Problem: from 11 crystals of four elements, find a crystal with an effective electron mass of 0.260 mₑ (tolerance 0.010 mₑ). The effective electron mass is computed with LDA in VASP for one candidate at a time. Before these calculations, the structures had been relaxed with a different method, PBEsol.

The table below gives the band gap of every candidate, taken from earlier calculations.

| candidate | structure | band gap (eV) |
|---|---|---|
| Ba2Hf2S3O3 | Fmmm | 0.6 |
| HfSi2Ge3N8 | Pm | 2.4 |
| Zr2HfSnO8 | Amm2 | 2.9 |
| HfSnPb2O6 | P4/m | 2.3 |
| Pb2Sb3AsO12 | P312 | 1.9 |
| LaScBe2O5 | Cc | 4.2 |
| Sr4GeSnO8 | C2/m | 2.8 |
| PbSbAsO6 | P-31c | 1.9 |
| Na3AlSeC | Ima2 | 0.5 |
| ZrHfGe2O8 | Amm2 | 1.0 |
| Cs2InCuCl6 | P-3m1 | 1.0 |

Earlier results for crystals of four elements show that those with a larger band gap mostly have a larger effective electron mass. This guides the choice of candidates.

1. For PbSbAsO6, chosen first, the result is 0.370 mₑ.
2. Since the value exceeds the target, we turn to a crystal with a smaller band gap, ZrHfGe2O8 (1.0 eV). Its result is 0.256 mₑ.

This matches the target of 0.260 mₑ within the tolerance. The crystal sought has been found.